Which of 11 crystals of three elements has a minimum direct gap of 0.818 eV, within 0.080 eV? We answer this by calculating the minimum direct gap of one candidate after another with PBE in CP2K.

The following table lists the mean nearest-neighbour distance of the candidates, taken from earlier calculations.

| candidate | mean nearest-neighbour distance (Å) |
|---|---|
| Al2BN3 (P3m1) | 1.7309 |
| YInO3 (P3m1) | 2.2352 |
| TiSnO4 (Cmmm) | 2.0026 |
| Sc2InN3 (Immm) | 2.2450 |
| InBN2 (P-4m2) | 1.7978 |
| SrHfS3 (cubic perovskite) | 2.6901 |
| K2PtI6 (Fm-3m) | 3.0177 |
| HfPbS3 (cubic perovskite) | 2.6831 |
| ScTaO4 (Cmmm) | 1.9990 |
| K4CdP2 (R-3m) | 2.9432 |
| CaTiO3 (cubic perovskite) | 2.1044 |

The choice of candidates follows a trend from earlier results for crystals of three elements: a larger mean nearest-neighbour distance mostly comes with a smaller minimum direct gap. ScTaO4 is calculated first and gives a minimum direct gap of 2.651 eV. The value is too high. We therefore turn to SrHfS3, whose mean nearest-neighbour distance is larger at 2.6901 Å, and obtain 1.275 eV. From the last two results, a linear estimate suggests a mean nearest-neighbour distance of about 2.9196 Å. Among the remaining crystals, K4CdP2 (2.9432 Å) is closest, and its value is 0.870 eV. This matches the target of 0.818 eV, so the search ends with this crystal.